This section shows how the pressure needed for a lattice parameter b of 8.28 Å in Al3CoNiCu (Cmcm) can be found by calculation. We accept a deviation of 0.01 Å and use PBEsol in the unnamed plane-wave code. In the present case, a calculation can be run at 0, 3, 6 and 9 GPa only.

Our starting point is 0 GPa, which gives 8.42 Å. The current value is too high. From physics we expect the following: pressure usually shortens the lattice parameters. Following this, we continue with 3 GPa and obtain 8.37 Å. Assuming a straight line through the two most recent points, we expect the target at about 8.4 GPa. The run at 9 GPa, the nearest available setting, gives 8.29 Å. The value agrees with the target of 8.28 Å within the tolerance, which concludes the search after three runs.